Which of 11 films with (11-20) faces has a surface energy of 1.44 J/m², within 0.05 J/m²? This is found by calculations with PBE in VASP 6.6.1, one candidate at a time.

The mean nearest-neighbour distance of each candidate is known from earlier calculations. The values are listed below.

| candidate | crystal structure | film | mean nearest-neighbour distance (Å) |
|---|---|---|---|
| BaMg2P2(11-20) | P-3m1 | 13.2 Å | 2.7095 |
| CoNiSi4(11-20) | R-3m | 3.8 Å | 2.2991 |
| MgZnCdO3(11-20) | P3m1 | 8.4 Å | 1.9814 |
| AlGa2Sb3(11-20) | P3m1 | 4.4 Å | 2.6452 |
| Cd2SeS(11-20) | R-3m | 7.9 Å | 2.5951 |
| Sn2Pb3Se3S2(11-20) | R-3m | 4.3 Å | 2.7397 |
| Al2Ga2C3(11-20) | R-3m | 6.7 Å | 1.9740 |
| Ga2BiP(11-20) | R3m | 8.4 Å | 2.4825 |
| Al5In2(11-20) | R-3m | 7.7 Å | 2.8219 |
| Al2AsP(11-20) | R3m | 13.9 Å | 2.3896 |
| TaC(11-20) | WC type | 7.6 Å | 2.1542 |

Earlier results for films with (11-20) faces show that those with a larger mean nearest-neighbour distance mostly have a lower surface energy. This is used to guide the choice. The first candidate is MgZnCdO3(11-20). Its surface energy comes out as 0.80 J/m². The result is too low. A smaller mean nearest-neighbour distance is therefore sought. Al2Ga2C3(11-20) is chosen (1.9740 Å), and it gives 1.48 J/m². This is the crystal that was looked for, and the search ends.